Using rev-vdW-DF2 in CP2K, runs at several settings of biaxial strain in the (001) plane are made until the volume per atom of SrCu2Sb2 (P4/nmm) lies within 0.02 Å³ of 23.13 Å³. Runs can be done only at -1, -0.5, 0, +0.5 and +1 %.

At 0 %, the first run gives 23.34 Å³. Known from physics: stretching a crystal usually gives it more volume. With the current value too high, the search moves to -0.5 % and obtains 23.24 Å³. From the last two runs, a linear estimate gives about -1.05 %. Of the settings available, -1 % is nearest: 23.12 Å³. Since this lies within the tolerance of the target value, no further runs are needed.